### Target minimum direct gap for ZnTe (zinc blende) and the biaxial strain in the (111) plane that gets there

Runs with HSE06 in VASP are used to pin down the biaxial strain in the (111) plane at which the minimum direct gap of ZnTe (zinc blende) equals 2.125 eV, to within 0.020 eV. These runs used structures relaxed previously with r2SCAN. Only 0, +0.75, +1.5 and +2.25 % are on offer as run settings.

Starting at 0 %, the result is 2.235 eV.

Value too high on the first run, at the limit of the range. With only one side left to try, +1.5 % is the obvious next step. It returns 2.026 eV.

Drawing a straight line through the last two points puts the target near +0.79 %. We run the nearest available setting, +0.75 %, and get 2.128 eV.

That is near enough to 2.125 eV. Search finished after three runs.